So we have 8 crystals that contain bismuth to pick from. Target effective hole mass: 0.36 mₑ, tolerance 0.07 mₑ. Calculations are PBE+D3(BJ) in VASP, one crystal at a time.

We already know the band gap of each candidate from earlier calculations. Here they are.

```
candidate          band gap (eV)
Ag2Bi2SO3 (Imm2)             0.4
Bi3SbTe3Se2S (Cm)            0.3
NbBiC2 (R3m)                 0.3
Cd2Bi2BrClO4 (Pm)            2.8
Bi4TeS5 (C2/m)               0.7
BiTeCl (P6_3mc)              1.2
Nb2BiSbCl16 (C2)             1.6
Bi2Sb2TeS5 (Cm)              0.3
```

For crystals that contain bismuth, a larger band gap mostly goes with a larger effective hole mass. That is what earlier results show. So it guides our choice.

Start with Bi3SbTe3Se2S. It comes out at 0.13 mₑ. The value is too low, so we move to a larger band gap. We take Bi4TeS5 (0.7 eV) and get 0.35 mₑ. So this is the crystal we were looking for.